## Finding, among crystals of three elements, a crystal that meets a required minimum direct gap

Among 8 crystals of three elements, we look for one whose minimum direct gap comes to 1.72 eV within 0.03 eV, calculating the minimum direct gap with vdW-DF-C09 in SIESTA 5.4.2 for one candidate after another. Before these calculations were made, the structures had been relaxed with a different method, rev-vdW-DF2.

For guidance we have the mean atomic mass of each candidate, which is known in advance and given in the following table.

```
candidate          mean atomic mass (u)
MgPbO2 (Amm2)                      65.9
Mo4Te7Se (Pm)                     113.0
Sn2SeS (Pmn2_1)                    87.1
Mo2Te3S (Cm)                      101.1
GaSBr (Pmmn)                       60.6
BSbN2 (Amm2)                       40.1
InBN2 (Amm2)                       38.4
Sc2Ge2Te5 (P-3m1)                  97.0
```

Earlier results for crystals of three elements show that those with a higher mean atomic mass mostly have a smaller minimum direct gap. This guides the choice among the candidates.

1. A first calculation, for Mo4Te7Se, gives 0.81 eV.
2. This is too low, so a crystal with a lower mean atomic mass comes next: BSbN2, whose mean atomic mass is 40.1 u. It gives 1.59 eV.
3. As the last result is too low, we move to InBN2, whose mean atomic mass is lower at 38.4 u, and obtain 1.72 eV.

This is the crystal that was sought, and the search ends here.